Screening crystals of space group I-42m for a target Debye temperature

Which of 10 crystals of space group I-42m has a Debye temperature of 188.5 K, to within 20.0 K? To answer this, candidates are calculated one after another with PET-OMat-S in UPET 0.3.1.

The candidates are listed below together with their mean atomic mass, which is known beforehand.

```
candidate	mean atomic mass (u)
Be3CoO4	18.7
Mg2AlCuSe4	56.9
In2CdSiAs4	83.7
Mg2AlCuTe4	81.2
HfCoCu2Se4	85.0
Zn2AlAuTe4	108.1
In2CdSnAs4	95.1
Mg2AlCuS4	33.4
Li2FeSiO4	20.2
NaGa2CuTe4	92.0
```

Earlier results for crystals of space group I-42m show that those with a higher mean atomic mass mostly have a lower Debye temperature. This guides the choice of candidates.

Be3CoO4 is calculated first. Its Debye temperature is 830.5 K. Since the result is too high, the search moves to a higher mean atomic mass. The candidate Zn2AlAuTe4, whose mean atomic mass is 108.1 u, gives 193.1 K. The search among the crystals is therefore complete, with this crystal meeting the target of 188.5 K.